Target: an isotopically pure lattice thermal conductivity at 300 K of 213.0 W/(m K), tolerance 8.0 W/(m K), among 15 crystals of space group I-4m2. The calculations use PBEsol in VASP 6.6.1 and treat one candidate at a time.

Earlier calculations supply the Debye temperatures listed here for all candidates.

```
candidate   elastic Debye temperature (K)
Ga3P2N                                465
ZnCd2S3                               251
Cd3Te2S                               173
KLiZnTe2                              175
AlB2N3                               1362
AlIn2P3                               343
ZnCd2Se3                              205
B3PN2                                1451
TiSiO4                                762
ZnCd2Te3                              178
Al3AsP2                               469
Al2InSbAs2                            290
Al2InP2N                              433
Zn2CdS3                               297
Al2GaP2N                              543
```

Earlier results for crystals of space group I-4m2 show a trend: the Debye temperatures and isotopically pure lattice thermal conductivities at 300 K mostly rise together. This trend steers the choice of the next candidate.

The first calculation treats Al2InSbAs2 and yields 20.0 W/(m K). The value is too low. Next comes B3PN2, with a higher Debye temperature of 1451 K, and it gives 217.2 W/(m K). The result matches the target of 213.0 W/(m K) within the tolerance. This is the crystal the search looks for.